Screening crystals of space group R32 for a target formation energy

This search goes through 11 crystals of space group R32 to find one with a formation energy of -0.80 eV/atom within 0.08 eV/atom. The calculations use PBE in VASP, one crystal at a time.

For each candidate, the mean nearest-neighbour distance is already known from previous calculations. The values are:

| candidate | mean nearest-neighbour distance (Å) |
|---|---|
| In5Sn | 3.3730 |
| Ca2Au3Sb3O8 | 2.2327 |
| Ag2Au3Bi | 2.9100 |
| Ba2Au3Sb3O8 | 2.2678 |
| Sr3MgSi8 | 2.6256 |
| CaHfS3 | 2.5993 |
| CaZrIn2O6 | 2.0823 |
| AlGaS3 | 2.4057 |
| LaSn2PbO6 | 2.2177 |
| Sr2Au3Sb3O8 | 2.2583 |
| Mg2Zn | 2.9852 |

Among crystals of space group R32, a larger mean nearest-neighbour distance has mostly gone together with a higher formation energy in earlier results. The search uses this as a guide.

We start with Ag2Au3Bi, which gives 0.02 eV/atom. This is too high, so a crystal with a smaller mean nearest-neighbour distance is next: AlGaS3, whose mean nearest-neighbour distance is 2.4057 Å. It gives -0.75 eV/atom. This is the crystal that was looked for, so the search ends here.